This search targets a minimum direct gap of 3.81 eV, within 0.02 eV, for ScHf2TaO8 (I-4), varying the biaxial strain in the (001) plane. All runs use PBEsol in VASP. Calculations are available only at the following settings: 0, +1, +2 and +3 %.

Starting at 0 %, the calculation returns 3.96 eV. The first run used the extreme setting at one end of the available range, and its value was already too high. Only settings on one side of it could therefore bring the value down, and the next run used +1 %, which gave 3.86 eV. The direction was correct but the step too small. Continuing to +2 % gives 3.78 eV. The target of 3.81 eV falls between the results for +1 % and +2 %, which are neighbouring settings. Both results miss it by more than the tolerance. The nearest is +2 %, which gives 3.78 eV. On a straight line between the two, the target corresponds to roughly +1.6 %.